# Search among crystals of space group P3m1 for a crystal with a prescribed minimum direct gap

The question addressed was which of 11 crystals of space group P3m1 attains a minimum direct gap of 4.3 eV, within 0.1 eV. The minimum direct gap was calculated successively for single candidates, using HSE06@PBE with GPAW 26.7.0. The geometries used were obtained from a preceding relaxation with PBEsol. The following table lists the candidates together with their known mean atomic mass.

\begin{tabular}{lr}
\hline
candidate & mean atomic mass (u) \\
\hline
MgPbSe2 & 97.4 \\
SiC7 & 14.0 \\
AlGa3Sb4 & 90.4 \\
ZnCd2Te3 & 112.2 \\
BeCd2Te2Se & 94.7 \\
AlIn3P4 & 61.9 \\
YGaN2 & 46.7 \\
CsKHfF6 & 51.6 \\
KLaZnH6 & 27.7 \\
Cd3HgTe4 & 131.0 \\
BeHgS2 & 68.4 \\
\hline
\end{tabular}

Among crystals of space group P3m1, a higher mean atomic mass has mostly been found together with a smaller minimum direct gap in earlier results. The choice of the next candidate is guided by this.

A first calculation for YGaN2 gave 2.2 eV. Since the last result was too low, a candidate with a lower mean atomic mass was taken. For SiC7 (14.0 u), 4.4 eV was obtained. The target of 4.3 eV is thus met within the tolerance, and the search is concluded after two runs.